The question was which of these 12 crystals of space group P4/mmm has a volume per atom of 11.91 Å³, give or take 0.30 Å³. I ran the candidates one by one with r2SCAN+rVV10 in the unnamed code. For guidance I used the mean atomic mass, which is known for all of them:

| candidate | mean atomic mass (u) |
|---|---|
| ScInN2 | 47 |
| Al5Fe3 | 38 |
| Ti3Ni2Mo | 59 |
| Sr2ZrNbO6 | 46 |
| CaZr2PbO6 | 53 |
| BaTi2PbO6 | 54 |
| In2Rh | 111 |
| BaZn4Si3 | 60 |
| BaSr5GaBiO2 | 89 |
| CsLiCoF4 | 39 |
| Ti2NiW | 85 |
| CsKNb2O6 | 45 |

The choice follows a trend seen for crystals of space group P4/mmm: where the mean atomic mass is higher, the volume per atom is mostly larger too.

CsLiCoF4 came first, with a result of 15.65 Å³. The result was above the target. So I went to a lower mean atomic mass and chose Al5Fe3 (38 u). That gave 12.16 Å³. This one fits, so I stopped here.